The task is to pick, from 11 aluminium vacancies, a crystal whose defect formation energy is 11.65 eV, give or take 0.40 eV. Each candidate is calculated in turn with PBE, using the unnamed plane-wave code.

The table below lists the maximum shift of a host atom of each candidate, known from earlier calculations.

| candidate | crystal structure | defect | max. shift of a host atom (Å) |
|---|---|---|---|
| TaNbAl2O8 | Pnc2 | Al vacancy (site 2 of 2), cell of 47 atoms | 0.25 |
| Al5NiPt2Ru2 | P4mm | Al vacancy (next to 6 Al, 4 Pt and 4 Ru), cell of 39 atoms | 0.07 |
| Al2GaInO6 | Cm | Al vacancy (6-fold site), cell of 29 atoms | 0.52 |
| YAl2 | cubic Laves | Al vacancy, cell of 47 atoms | 0.03 |
| MnAl2O4 | spinel | Al vacancy, cell of 55 atoms | 0.29 |
| Al2CoNi | P4/mmm | Al vacancy, cell of 31 atoms | 0.06 |
| Al4Ni3 | C2/m | Al vacancy (site 1 of 2), cell of 34 atoms | 0.16 |
| Al3As2P | Imm2 | Al vacancy (next to 2 As and 2 P), cell of 29 atoms | 0.10 |
| Al2Os | I4/mmm | Al vacancy, −1.6% biaxial strain in the (001) plane, cell of 26 atoms | 0.17 |
| Zn3Al5Au4 | P-42m | Al vacancy (site 1 of 4), cell of 23 atoms | 0.05 |
| Al2RuB6 | R-3m | Al vacancy, cell of 35 atoms | 0.22 |

Earlier calculations on aluminium vacancies show a trend that guides our choice: crystals of this kind with a larger maximum shift of a host atom mostly have a higher defect formation energy. To begin, we calculate the Al vacancy in YAl2 and obtain a defect formation energy of 1.32 eV. Since the value is too low, a crystal with a larger maximum shift of a host atom is chosen next. This is the Al vacancy in MnAl2O4, with 0.29 Å, and it gives 6.38 eV. Too low. So the next pick has a larger maximum shift of a host atom. The Al vacancy in Al2GaInO6, with 0.52 Å, gives 11.65 eV. This matches the target of 11.65 eV, so this crystal is the one we were looking for. The search took three runs.